# Screening of crystals of space group Pca2_1 for a given band gap

We sought the crystal among 9 crystals of space group Pca2_1 whose band gap is 1.2 eV, within 0.2 eV. The band gap was calculated for one candidate at a time with r2SCAN in GPAW. Earlier calculations provide the formation energy for every candidate. These values are given in the following table.

| candidate | formation energy (eV/atom) |
|---|---|
| ZrSe2 | −1.441 |
| ZrO2 | −3.751 |
| ZrS2 | −1.743 |
| HfO2 | −3.779 |
| PdPtS4 | −0.197 |
| WMoC | −0.124 |
| BeSiN2 | −1.237 |
| PdPtSe4 | −0.232 |
| PdPtTe4 | −0.294 |

Among crystals of space group Pca2_1, a higher formation energy mostly goes with a smaller band gap, according to earlier results. We use this to guide the search.

The first candidate was HfO2, with a band gap of 4.9 eV. The value was too high. The next candidate, ZrSe2, has a higher formation energy of −1.441 eV/atom, and it gave 0.9 eV. From the last two results, a linear estimate puts the target at a formation energy of roughly −1.616 eV/atom. Among those left, ZrS2 is nearest with −1.743 eV/atom. It yielded 1.3 eV. It is therefore the crystal that was looked for. The search required three runs.